### Films with (010) faces that contain phosphorus screened by ionisation energy

The aim was to find which of 11 films with (010) faces that contain phosphorus had an ionisation energy of 5.48 eV, within 0.04 eV. The ionisation energy was calculated for one candidate at a time with PBE in VASP.

Before the search, the band gap of each candidate was already known from earlier calculations:

```
candidate            crystal structure                    film  band gap (eV)
Al2GaIn2P5(010)                     Cm                   4.0 Å           2.02
Al3GaAs3P(010)                      Cm                  10.0 Å           0.86
Al2GaInP4(010)                      Cm                   6.0 Å           0.60
ZnSnAsP(010)                        Cc                   8.2 Å           0.64
AlIn2SbP2(010)                    Imm2                   4.3 Å           0.86
Al2GaAsP2(010)                    Imm2                   3.9 Å           1.88
In3SbP2(010)                      Imm2                  13.1 Å           0.39
MgSiP2(010)                     Pna2_1                   8.1 Å           1.60
Al5GaAs4P2(010)                     Cm                   6.0 Å           0.37
AlGa2P3(010)                         –  12 Å, P at the surface           1.20
Al5Ga5In5As9P6(010)                  –  10 Å, P at the surface           0.83
```

Among films with (010) faces that contain phosphorus, a larger band gap mostly went with a higher ionisation energy in earlier results, and the search made use of this.

The search started from AlIn2SbP2(010), which gave 4.50 eV. Being too low, this pointed to a crystal with a larger band gap. The choice was Al2GaIn2P5(010), with 2.02 eV, and it gave 5.68 eV. The straight line through the two latest results met the target at a band gap of about 1.82 eV, and Al2GaAsP2(010), at 1.88 eV, was the nearest candidate left. It gave 5.58 eV. From the last two results, a straight line pointed to a band gap of about 1.74 eV. The remaining crystal closest to this was MgSiP2(010), with 1.60 eV. Its result was 5.59 eV. Contrary to the rule of thumb, MgSiP2(010) took the value further from the target. The band gap alone did not decide the outcome, and the search went on. Since the value was too high, AlGa2P3(010) was calculated next, as its band gap of 1.20 eV was smaller. The result was 5.50 eV. This was the crystal that had been looked for, and the search ended after five runs.